At which biaxial strain in the (0001) plane does Li2ZrN2 (P-3m1) reach an in-plane stress of −6.121 GPa, within 0.600 GPa? Runs with MACE-MPA-0 in MACE answer this. Only -1.6, -0.8, +0.8 and +1.6 % are open for calculation.

The first calculation, at +0.8 %, returns 2.907 GPa.

Current result: too high. Because more stretching needs more tensile stress, −1.6 % is the setting to try next. The run gives −6.119 GPa.

This is within tolerance of the target, so the search ends.